The aim is to find the strain along [010] under uniaxial stress at which the volume per atom of CaLa2TiO6 (P2_1/c) reaches 13.006 Å³, to within 0.007 Å³. The volume per atom is calculated with LDA in CP2K 2026.2. Calculations are available only at the following settings: -1.5, -0.75, 0, +0.75 and +1.5 %.

At 0 %, the first run yields 13.069 Å³. Because stretching a crystal usually gives it more volume, a value that is too high points the search towards -0.75 %, where the result is 13.037 Å³. Drawing a straight line through the last two results gives about -1.48 % for the target. The run is made at -1.5 %, the nearest available setting, and yields 13.004 Å³. That is close enough to 13.006 Å³, and no further runs are made. In total three runs were needed.